Using tblite 0.8.0 with GFN1-xTB, a series of runs is made to locate the share of Si replaced by B at which the lattice parameter b of Si3Ge2 (C2/m) matches 4.013 Å to within 0.009 Å. The available runs are restricted to 0, 5.56, 8.33 and 16.67 %.

The first run, at 8.33 %, gives 3.936 Å. Too low so far. A second run, needed to establish the direction, is made at 5.56 % and returns 3.963 Å. The last two points, joined by a straight line, meet the target at around 0.4 %. Taking the nearest available setting, 0 %, the result is 4.016 Å. That lies within tolerance of the target of 4.013 Å, and the search stops after three runs.